The search looks among 15 crystals of space group R3 for one with a degree of spin polarisation near the Fermi level of 96 %, within 2 %. Each candidate is calculated in turn with PBEsol in VASP.

Earlier calculations provide the mean nearest-neighbour distance of all candidates. They are collected in the table below.

| candidate | mean nearest-neighbour distance (Å) |
|---|---|
| MnCo3Si3Pb | 2.31 |
| Mn3FeSi4 | 2.26 |
| Cu2SiPbO6 | 1.89 |
| Fe2BiSbO6 | 1.98 |
| FeRuSb2O6 | 2.02 |
| TiMn2BiO6 | 1.98 |
| Cu2SiGeO6 | 1.85 |
| MnCoSn2O6 | 2.05 |
| Fe3RuSn4 | 2.60 |
| FeSnBi2O6 | 2.09 |
| MnCo3Ge3Pb | 2.38 |
| ScTiAl2O6 | 1.91 |
| Sc2TiInO6 | 2.04 |
| NbCr2AlSe6 | 2.49 |
| MnCo3Sn3Pb | 2.59 |

Earlier results for crystals of space group R3 suggest a rule. A larger mean nearest-neighbour distance mostly comes with a lower degree of spin polarisation near the Fermi level. Candidates were chosen with this in mind.

First, FeRuSb2O6 is tried. It gives a degree of spin polarisation near the Fermi level of 26 %. This falls short of the target. Cu2SiPbO6 is chosen next, since its mean nearest-neighbour distance of 1.89 Å is smaller. The result is 97 %. This crystal is the one sought. The search needed two runs in total.